Search over strain along [110] under uniaxial stress for the volume per atom of AlSb (zinc blende)

For AlSb (zinc blende), the strain along [110] under uniaxial stress giving a volume per atom of 30.18 Å³, within 0.02 Å³, was sought. The runs used PBE in VASP 6.6.1. Runs were available for -1.5, -0.75, 0, +0.75 and +1.5 %, and only for these.

A first run was made at +0.75 %. It gave 30.34 Å³. The value so far was too high. Because stretching a crystal usually gives it more volume, the next run used -0.75 %, which gave 30.17 Å³. The result lay within the tolerance of the target, so no further runs were made. Interpolated between the runs, exactly 30.18 Å³ would have been reached at about -0.662 %.